Selection by minimum direct gap among crystals that contain aluminium

The task is to find which of 10 crystals that contain aluminium has a minimum direct gap of 1.16 eV, within 0.04 eV. The minimum direct gap is calculated for one candidate at a time with PBEsol in VASP 6.6.1.

For each candidate, the formation energy is available from earlier work and is summarised here.

| candidate | structure | formation energy (eV/atom) |
|---|---|---|
| Al5Sb3As2 | Imm2 | -0.220 |
| YAl2InN4 | Pmmm | -0.779 |
| Al2Ga6As7P | P3m1 | -0.341 |
| Al3InAs2N2 | C2 | -0.592 |
| AlAgSe2 | P-4m2 | -0.541 |
| Sc2AlInN4 | P-4m2 | -1.170 |
| Al3InS6 | Cm | -0.926 |
| AlGa2SbP2 | Cm | -0.310 |
| Al4InAs3P2 | R3m | -0.404 |
| AlBi3O6 | R3 | -1.636 |

In earlier work on crystals that contain aluminium, crystals with a higher formation energy have mostly shown a smaller minimum direct gap. The next candidate is chosen with this in mind.

First, AlGa2SbP2 was calculated, giving 0.80 eV. The result falls short of the target. The next candidate is therefore Al3InAs2N2, whose formation energy is lower at -0.592 eV/atom. Its result was 1.14 eV. The result matches the target of 1.16 eV, so this is the crystal that was looked for. The search took two runs.